Among 10 crystals of three elements, we looked for one with a minimum direct gap of 2.04 eV, within 0.07 eV. The minimum direct gap was calculated with GLLB-SC in GPAW, candidate by candidate. Before these calculations, the structures were relaxed with rev-vdW-DF2. We already had the mean atomic mass of all candidates. Here it is.

| candidate | structure | mean atomic mass (u) |
|---|---|---|
| Al2PCl | P-6m2 | 30.10 |
| Sn2SeS | Pmn2_1 | 87.11 |
| In2PCl | P-6m2 | 74.02 |
| GaIn3Se4 | P3m1 | 91.26 |
| Bi2Te2Se | R3m | 150.43 |
| MoBr2O2 | Cc | 57.55 |
| GeSnO2 | P4mm | 55.83 |
| W4Te7Se | P3m1 | 142.29 |
| Mo2Te3S | Cm | 101.13 |
| Mg3GeO4 | Cm | 26.19 |

We relied on a trend seen in crystals of three elements. Where the mean atomic mass was higher, the minimum direct gap was mostly smaller. The next candidate was picked on that basis.

The first candidate was GeSnO2. Its minimum direct gap came out as 2.57 eV. Above the target. A crystal with a higher mean atomic mass was needed. We took In2PCl (74.02 u), which gave 1.83 eV. We drew a straight line through the last two results. It reached the target at a mean atomic mass of about 68.86 u. The closest remaining candidate was MoBr2O2 (57.55 u). It gave 2.00 eV. The crystal matched the target. We stopped here.